**Searching films with (100) faces for a target ionisation energy**

Which of these 10 films with (100) faces comes to an ionisation energy of 4.6 eV, within 0.1 eV? Each is calculated in turn with r2SCAN using the unnamed code.

Known from earlier work, the band gap of each candidate is shown below.

| candidate | crystal structure | film | band gap (eV) |
|---|---|---|---|
| GeSn2C(100) | Pmn2_1 | 7.8 Å | 0.5 |
| SrS3(100) | Aea2 | 10.1 Å | 1.3 |
| Si3SnCl(100) | – | 13 Å, H-capped, Cl at the surface | 1.0 |
| Cd2SiSnP4(100) | I-4 | 8.6 Å | 1.1 |
| Cu2SiS3(100) | Cmc2_1 | 16.2 Å | 1.7 |
| Sc3GaN4(100) | I4/mmm | 9.0 Å | 1.3 |
| CdSO4(100) | Pmn2_1 | 6.5 Å | 3.7 |
| LaBC(100) | I4mm | 8.0 Å | 0.6 |
| SrAlGaSe4(100) | P4/nbm | 7.7 Å | 2.9 |
| Zn2CdTe3(100) | I-4m2 | 4.4 Å | 2.4 |

Previous work on films with (100) faces shows that their band gaps and ionisation energies mostly increase together, which guides the selection.

We begin with LaBC(100). Its ionisation energy comes out as 1.9 eV.

Too low. The next candidate should have a larger band gap, so we take Zn2CdTe3(100) (2.4 eV). Its result is 5.5 eV.

A straight line through the last two results puts the target at a band gap of about 1.9 eV. Of the remaining candidates, Cu2SiS3(100) comes nearest, with 1.7 eV, and it gives 5.2 eV.

Too high. The next candidate should have a smaller band gap, so we take SrS3(100) (1.3 eV). Its result is 4.7 eV.

The search stops here, since this crystal meets the requirement. It took four runs.